At which biaxial strain in the (0001) plane does the density of Cs2O (R-3m) come to 4.666 g/cm³, within 0.004 g/cm³? Calculations with PBEsol in VASP answer this. For this exercise, the available settings are limited to -2.25, -1.5, -0.75 and 0 %.

A first calculation at 0 % yields 4.613 g/cm³. So far the result is too low, and it is known that stretching a crystal usually lowers its density. The search therefore continues with −1.5 % and obtains 4.678 g/cm³.

With the target between the values at −1.5 % and 0 %, a run at −0.75 %, which lies between them, gives 4.658 g/cm³. The search ends without a match. The settings −1.5 % and −0.75 % are next to each other among those available, and 4.666 g/cm³ falls between their results, but neither result is within the tolerance. The nearest is −0.75 % at 4.658 g/cm³, and a linear interpolation puts the target at roughly −1.05 %.